At which biaxial strain in the (001) plane does the volume per atom of Na3CuO2 (Ibam) come to 13.31 Å³, within 0.02 Å³? Calculations with PBEsol in GPAW give the answer. Results can be looked up for the settings -2.4, -1.6, -0.8 and 0 %, but not for any intermediate setting.

We start at −0.8 %, which gives 13.46 Å³. At this point the result is too high. It is known that stretching a crystal usually gives it more volume. The search therefore continues with −1.6 %, and the value becomes 13.32 Å³. The result lies within the tolerance, and no further runs are needed.